Using MACE-MPA-0 in MACE, we went through 10 crystals that contain chromium one candidate at a time, looking for one with an elastic constant C13 of 25.43 GPa, within 4.00 GPa. We start from the volume per atom values of the candidates, which earlier calculations have already provided.

| candidate | structure | volume per atom (Å³) |
|---|---|---|
| HfCrAlN3 | I4mm | 9.9 |
| LiCrAsCl | P3m1 | 18.3 |
| NbCrWN3 | P3m1 | 9.9 |
| Hf5CrN6 | P4/mmm | 11.3 |
| CrSbO3 | R32 | 12.8 |
| NbCrC2 | P-6m2 | 10.0 |
| Sr2TiCrO6 | P4/mmm | 12.1 |
| CrB2 | P6_3/mmc | 7.8 |
| Cr3FeSi4 | R3 | 12.2 |
| NbCrN2 | P3m1 | 11.4 |

Earlier work on crystals that contain chromium shows that their volume per atom and elastic constant C13 mostly move in opposite directions: a larger volume per atom tends to mean a lower elastic constant C13. This informs our choice.

First in line is HfCrAlN3. Its elastic constant C13 is 166.71 GPa.

Being above the target, this calls for a candidate with a larger volume per atom. LiCrAsCl, at 18.3 Å³, gives 23.33 GPa.

With 23.33 GPa, LiCrAsCl lies close enough to 25.43 GPa, and the search ends after two runs.